How the band gap of ZnS (P6_3mc) depends on thickness of a film with (10-10) faces: status of the search

My target is a band gap of 2.294 eV for ZnS (P6_3mc), with a tolerance of 0.008 eV. I vary the thickness of a film with (10-10) faces and calculate each setting with r2SCAN in the unnamed code. Before these calculations, the structures had been relaxed with PBE. For this question I am limited to the settings 6.7, 10, 13.3 and 16.7 Å, and I cannot place runs between them.

I started at 6.7 Å, which gives 2.604 eV. Since the first value, taken at one end of the available settings, was too high, the remaining candidates all lie on a single side. Next comes 13.3 Å, and it gives 2.297 eV. This meets the target: at 13.3 Å the result is 2.297 eV, after two runs in total.